## Selecting a crystal from vanadium-doped crystals that contain sulfur by its substitution energy

Which of 8 vanadium-doped crystals that contain sulfur has a substitution energy of −0.7 eV, within 0.1 eV? The substitution energy is calculated for one candidate at a time with PBEsol in the unnamed code.

The following table gives the distance to the site's neighbours of the candidates, as obtained in earlier calculations.

<table>
<tr><th>candidate</th><th>crystal structure</th><th>defect</th><th>mean distance to neighbours (Å)</th></tr>
<tr><td>TiS</td><td>NiAs type</td><td>V-doped, cell of 36 atoms</td><td>2.4212</td></tr>
<tr><td>ZnS</td><td>wurtzite</td><td>V-doped, cell of 48 atoms</td><td>2.3535</td></tr>
<tr><td>CuSbS2</td><td>Pnma</td><td>V-doped, cell of 32 atoms</td><td>2.2993</td></tr>
<tr><td>SrSO3</td><td>P2_1/m</td><td>V-doped, cell of 30 atoms</td><td>1.7053</td></tr>
<tr><td>Cu2SiS3</td><td>Cc</td><td>V-doped, cell of 36 atoms</td><td>2.2342</td></tr>
<tr><td>NbWS4</td><td>–</td><td>V-doped, sheet, cell of 36 atoms</td><td>2.3508</td></tr>
<tr><td>Nb3S4</td><td>P6_3/m</td><td>V-doped, cell of 28 atoms</td><td>2.5307</td></tr>
<tr><td>TaWS4</td><td>–</td><td>V-doped, sheet, cell of 36 atoms</td><td>2.3528</td></tr>
</table>

For vanadium-doped crystals that contain sulfur, earlier results indicate that the substitution energy is mostly higher where the distance to the site's neighbours is larger. The search uses this to decide which candidate to try.

1. The first crystal to be calculated is V-doped NbWS4, and the result is 0.6 eV.
2. The last result exceeds the target, so V-doped Cu2SiS3 is calculated next, with a smaller distance to the site's neighbours of 2.2342 Å. It gives −0.3 eV.
3. Since the value is too high, a candidate with a smaller distance to the site's neighbours is chosen next. This is V-doped SrSO3, whose distance to the site's neighbours is 1.7053 Å, and its result is −1.0 eV.

The search over three runs did not find the crystal it was looking for. Based on the guiding rule and the values obtained, its distance to the site's neighbours should lie between 1.7053 Å and 2.2342 Å. No untried candidate falls in this window. The value closest to the aim was −1.0 eV, for V-doped SrSO3.